We want the biaxial strain in the (0001) plane that brings the in-plane stress of Sn2TeSeS2 (P3m1) to 2.1 GPa, with a tolerance of 0.2 GPa. To find it, we run calculations with PBE+D3(BJ) in VASP 6.6.1 at several settings. Only the settings -2, -1, +1 and +2 % are open to us, so we work with these.

We start at -2 %. The result is -2.4 GPa. The value so far is too low. Since more stretching needs more tensile stress, the next setting should be -1 %. It gives -1.1 GPa. Using a linear estimate through the last two points gives about +1.5 %. The nearest setting is +1 %, and there the value is 1.0 GPa. Drawing a straight line through the last two points, we expect the target near +2.0 %. We run the closest setting, +2 %, and get 2.0 GPa. This meets the target of 2.1 GPa within the tolerance, which took four runs in all.